Selection of a crystal from crystals of space group P4mm that contain sulfur by its volume per atom

Among 14 crystals of space group P4mm that contain sulfur, one with a volume per atom of 10.4 Å³ is sought. The tolerance is 0.8 Å³. Calculations use PBE in VASP 6.6.1 and cover one candidate per run. The table lists the known mean atomic mass of each candidate.

| candidate | mean atomic mass (u) |
|---|---|
| Li2Be2GeS | 22.8 |
| In8Te3Se2S3 | 97.2 |
| Li2Be2CS | 12.7 |
| Mg3Pb3Se4S2 | 89.5 |
| VInSi2S2 | 47.7 |
| Ba4ZrHf3S2O10 | 70.0 |
| WMoS6 | 59.0 |
| Al8Te3Se2S3 | 53.3 |
| KSbSO2 | 45.0 |
| Cs2Na2TeS | 78.6 |
| FeBiSO2 | 65.8 |
| BaHfSO2 | 76.0 |
| Ga8Te3Se2S3 | 74.7 |
| Mg4Te2SeS | 57.9 |

For crystals of space group P4mm that contain sulfur, earlier results link the mean atomic mass to the volume per atom. A higher mean atomic mass mostly means a larger volume per atom. Candidates are chosen accordingly. The first calculation is for Mg3Pb3Se4S2. The result is 25.2 Å³. The value lies above the target. So the next candidate should have a lower mean atomic mass. KSbSO2 is chosen, at 45.0 u. Its result is 19.7 Å³. Since the value is too high, Li2Be2CS follows. Its mean atomic mass of 12.7 u is lower. The calculation gives 10.3 Å³. The tolerance is met. This crystal is the result of the search.